# Screening of crystals with the cubic perovskite structure that contain fluorine by minimum direct gap

This section searches 8 crystals with the cubic perovskite structure that contain fluorine for a minimum direct gap of 2.15 eV, with a tolerance of 0.20 eV. Each candidate is calculated in turn with LDA using GPAW 26.7.0.

The table below lists the volume per atom of every candidate, taken from earlier calculations.

| candidate | volume per atom (Å³) |
|---|---|
| CsPbF3 | 21.0 |
| CaLiF3 | 9.7 |
| CsSrF3 | 20.1 |
| BaLiF3 | 12.0 |
| CsSnF3 | 19.7 |
| CsCdF3 | 16.8 |
| KMgF3 | 11.9 |
| LiPbF3 | 11.0 |

Within crystals with the cubic perovskite structure that contain fluorine, earlier results link a larger volume per atom to a smaller value of minimum direct gap in most cases. The candidates are chosen accordingly. The search starts with CsCdF3, whose minimum direct gap comes out as 4.64 eV. To bring the value down, the next candidate is CsPbF3, with a larger volume per atom of 21.0 Å³. Its result is 2.22 eV. This is the crystal that was looked for, and the search ends.